The aim is to find, among 11 crystals of space group P-6m2, one with a static permittivity of 15.19 to within 1.00. I compute the static permittivity for one candidate at a time using PBEsol in VASP 6.6.1. I start from the minimum direct gap values of the candidates, known from earlier calculations and collected in the following table.

| candidate | minimum direct gap (eV) |
|---|---|
| Sc3GaN4 | 1.348 |
| ScGaIn2O6 | 1.973 |
| Na2Be3S4 | 2.341 |
| LuY2ScO6 | 3.216 |
| SrCaO2 | 3.291 |
| La2LuScO6 | 3.343 |
| Sc5AlN6 | 1.372 |
| LaMg2Te3F | 1.394 |
| Cs3BrCl2 | 4.459 |
| Ba3SeS2 | 2.135 |
| Tl3IBr2 | 1.607 |

For crystals of space group P-6m2, earlier results indicate that the static permittivity is mostly lower where the minimum direct gap is larger. This guides my choice.

The first candidate is Sc5AlN6, for which I obtain 26.44.

The result exceeds the target. I therefore choose Na2Be3S4, whose minimum direct gap is larger at 2.341 eV, and obtain 6.51.

A linear estimate from the last two points gives a minimum direct gap of about 1.919 eV. I therefore calculate ScGaIn2O6, with 1.973 eV the closest remaining, and get 14.65.

This crystal matches the target of 15.19 within the tolerance, so it is the one I was looking for. The search took three runs.